We want to find the biaxial strain in the (010) plane at which HfTiSi2O8 (Pmmm) has a minimum direct gap of 1.97 eV, within 0.01 eV. To find it, we use calculations with r2SCAN, carried out in GPAW 26.7.0. Calculations are available only at the following settings: -4.5, -3, -1.5 and 0 %.

The search begins at -1.5 %, where the result is 1.94 eV. The result is too low, but one run says nothing about the direction. A second run at -4.5 % gives 1.81 eV. Moving in that direction made things worse, so we try 0 % on the opposite side and obtain 1.97 eV. At 0 % we obtain 1.97 eV, which meets the target. In total the search needed three runs.